## Control of the lattice parameter a of NaPb3 (Cu3Au type) by share of Pb replaced by In

The aim was to find the share of Pb replaced by In that brings the lattice parameter a of NaPb3 (Cu3Au type) to 4.822 Å, within 0.002 Å. The calculations used PET-OMAD-S in UPET. Only the settings 0, 4.17, 8.33 and 16.67 % can be computed.

The first run, at 4.17 %, gave 4.846 Å. Since one run alone gives no direction and the value was too high, a second run followed at 8.33 %. It yielded 4.837 Å.

A straight line through the last two runs reaches the target at about 15.3 %. The nearest available setting is 16.67 %, which gave 4.821 Å. This meets the tolerance. In total, the search required three runs.

The table that follows reports each run in the order of calculation.

| share replaced (%) | a (Å) |
|---|---|
| 4.17 | 4.846 |
| 8.33 | 4.837 |
| 16.67 | 4.821 |